Screening crystals that contain titanium for a target density of states near the Fermi level

The task is to find, among 11 crystals that contain titanium, one whose density of states near the Fermi level is 0.47 states/eV per atom within 0.03 states/eV per atom. Calculations use PBEsol in the unnamed code, one crystal at a time.

For each candidate, the volume per atom from earlier calculations is as follows.

```json
[
  {"candidate": "TiCo2Cu (P3m1)", "volume per atom (Å³)": 11.866},
  {"candidate": "TiTa2Al (P4/mmm)", "volume per atom (Å³)": 16.627},
  {"candidate": "Ti3Sn (Fm-3m)", "volume per atom (Å³)": 17.298},
  {"candidate": "TiNi2B (Heusler)", "volume per atom (Å³)": 10.261},
  {"candidate": "Hf2TiC2N (P3m1)", "volume per atom (Å³)": 11.261},
  {"candidate": "TiMoSi2Ge2 (F222)", "volume per atom (Å³)": 14.347},
  {"candidate": "TiO (P-62m)", "volume per atom (Å³)": 10.063},
  {"candidate": "TiMo3 (P2/m)", "volume per atom (Å³)": 15.259},
  {"candidate": "TiCoSi (P-62m)", "volume per atom (Å³)": 12.564},
  {"candidate": "NaTiSe2 (R-3m)", "volume per atom (Å³)": 20.269},
  {"candidate": "ZrTiMo2N4 (P3m1)", "volume per atom (Å³)": 10.232}
]
```

Earlier results show a pattern for crystals that contain titanium. Those with a larger volume per atom mostly also have a higher density of states near the Fermi level, which guides the next pick.

First: Hf2TiC2N, with a density of states near the Fermi level of 0.21 states/eV per atom.

To bring the value up, TiMoSi2Ge2 follows, whose volume per atom of 14.347 Å³ is larger. Result: 0.48 states/eV per atom.

That matches the target of 0.47 states/eV per atom, so this is the crystal sought. The search ends after two runs.